We want to find the biaxial strain in the (001) plane at which the elastic constant C11 of Si3Sn (P-4m2) comes to 142.7 GPa, to within 0.5 GPa, using PBEsol calculations in Quantum ESPRESSO. The available settings are -0.75, 0, +0.75 and +1.5 %, and any answer must come from this list.

A first run at −0.75 % yields 147.0 GPa. The first run already used the setting at the end of the range, and its value came out too high. Only settings on one side remain, so the next run used +0.75 %, which gave 141.4 GPa. The target lies between the results at −0.75 % and +0.75 %, so the next run is at 0 %, between the two. It gives 142.9 GPa. The value is within the tolerance, and we stopped the search at this point, after three runs in total. Between the runs, an interpolation suggests that 142.7 GPa would be hit at about +0.100 %.